### Crystals of space group C2/m: screening for a given Young's modulus

Which of these 9 crystals of space group C2/m has a Young's modulus of 25.9 GPa, within 4.0 GPa? I calculated the Young's modulus with MACE-MPA-0+D3(BJ) in MACE 0.3.16, one candidate at a time.

Earlier calculations already give the formation energy for all candidates. Here they are:

```
candidate   formation energy (eV/atom)
Zr2Hf3S10                        -1.68
HfSn3S8                          -0.82
GaIn3Cu4O8                       -1.31
YSc9Ga2N12                       -1.73
Ba2TaBiO6                        -2.77
LiAsBr4                          -1.08
Ca2TaBiO6                        -2.77
Sr2TaBiO6                        -2.78
Ga2Se5                           -0.42
```

Earlier results for crystals of space group C2/m show that those with a higher formation energy mostly have a lower Young's modulus. I used this to guide the choice.

I started with Ca2TaBiO6, which gives 136.1 GPa. Since the result is above the target, I picked YSc9Ga2N12, with a higher formation energy of -1.73 eV/atom. Its result is 341.2 GPa. YSc9Ga2N12 did not follow the rule of thumb and moved away from the target, so formation energy alone does not decide it. The search goes on. Since the result is above the target, I picked HfSn3S8, with a higher formation energy of -0.82 eV/atom. Its result is 64.5 GPa. Linear estimate: formation energy of about -0.69 eV/atom. Nearest candidate left: Ga2Se5 (-0.42 eV/atom), result 28.2 GPa. That is close enough to 25.9 GPa, so the search ends with this crystal.